We look for the share of Zn replaced by Cd that brings the lattice parameter a of MgZn5O6 (P3m1) to 3.56 Å (tolerance 0.02 Å), calculating with PBE in the unnamed code. Settings available for runs: 0, 20, 60, 80 and 100 %. Intermediate values are not covered.

A first run at 80 % yields 3.51 Å. The value is too low. With a single point the direction is unclear, so we try 100 %, which gives 3.59 Å. No setting reaches the target. 80 % and 100 % are neighbouring settings whose results bracket 3.56 Å, but neither lies within the tolerance. The closer one is 100 %, with 3.59 Å. A straight line between the two results reaches the target at about 93 %.